### Setting the share of Be replaced by Mg to reach a chosen volume per atom in BeTe (zinc blende)

For BeTe (zinc blende), we search for the share of Be replaced by Mg that brings the volume per atom to 30.519 Å³. A result within 0.500 Å³ counts as a match. The method is r2SCAN+rVV10, and the program is VASP. Only the following settings are possible for the runs: 0, 25, 75 and 100 %.

At 25 %, the first run gives 25.141 Å³. This is below the target. We cannot yet tell which way to move. A second run at 100 % gives 33.369 Å³. We draw a straight line through the last two results. It meets the target at about 74 %. So we run at 75 %, the closest available setting, and get 30.418 Å³. This is within the tolerance of the target, so the search ends.

Here are all the runs, from first to last.

<table>
<tr><th>share replaced (%)</th><th>volume per atom (Å³)</th></tr>
<tr><td>25</td><td>25.141</td></tr>
<tr><td>100</td><td>33.369</td></tr>
<tr><td>75</td><td>30.418</td></tr>
</table>